**Determination of the strain along [0001] under uniaxial stress at which RbAsF6 (R-3) attains a specified volume per atom**

This record addresses the following question: at which strain along [0001] under uniaxial stress does the volume per atom of RbAsF6 (R-3) reach 18.067 Å³, within 0.010 Å³? The answer is determined by calculations with PBE in GPAW 26.7.0. Results exist for the settings -2.4, -1.6, -0.8 and 0 % only. Intermediate settings were not computed.

The first run, at 0 %, gives 18.273 Å³. As stretching a crystal usually gives it more volume, and the value obtained so far was too high, the search continued with -1.6 %. The result was 18.118 Å³.

A linear estimate from the last two results places the target near -2.13 %. The closest setting, -2.4 %, gives 18.061 Å³. This value lies within the tolerance of the target, and the search stops after three runs.